## ZrHfNbN3 (I4mm): choice of biaxial strain in the (110) plane for a target strain normal to the plane

This entry looks for the biaxial strain in the (110) plane at which ZrHfNbN3 (I4mm) has a strain normal to the plane of -0.6 %, within 0.1 %. The runs use MACE-MPA-0 in MACE. Only -2, -1, +1 and +2 % can be used as settings.

The first run, at -1 %, gives 0.6 %. A value that is too high calls for a change of setting. It is known that a crystal that is stretched in a plane usually gets thinner across it. This points to +2 %. With +2 %, the value is -1.2 %.

The next setting comes from a straight line through the last two runs, which gives about +1.0 %. The nearest available choice is +1 %. The run there gives -0.6 %. This is within tolerance. The search ends at +1 %, with -0.6 %, after three runs.